For ZrRu3C (Pm-3m), the pressure is sought at which the lattice parameter a comes to 4.069 Å (within 0.001 Å). Calculations with PBE+rVV10L in VASP were used for this. Only a fixed set of settings can be used for the runs, namely 0, 2, 4 and 6 GPa.

The first run, at 0 GPa, gives 4.079 Å.
The value so far is too high. Since pressure usually shortens the lattice parameters, the next run uses 4 GPa, which gives 4.059 Å.
The linear estimate based on the last two points is about 2.0 GPa. Since 2 GPa is the nearest setting that can be used, it was run next and yields 4.069 Å.
This falls within the tolerance, so the search is complete after three runs.

All runs described above are listed below in the order in which they were carried out.

| pressure (GPa) | a (Å) |
|---|---|
| 0 | 4.079 |
| 4 | 4.059 |
| 2 | 4.069 |